Adjustment of the volume per atom of In5Cu3 (Pm) by biaxial strain in the (001) plane

The aim is to determine the biaxial strain in the (001) plane for which In5Cu3 (Pm) attains a volume per atom of 20.629 Å³, within a tolerance of 0.008 Å³. The calculations are carried out in UPET with PET-OMat-S. Calculations are available only at the following settings: -1.5, -1, -0.5 and 0 %.

A first calculation at -1 % returns 20.580 Å³. So far the result is too low. It is known that stretching a crystal usually gives it more volume. The search therefore moves to 0 %, which yields 20.694 Å³. A straight line through the last two runs reaches the target at about -0.57 %. The nearest available setting is -0.5 %, which gives 20.634 Å³. This value meets the target of 20.629 Å³ within the tolerance, which concludes the search.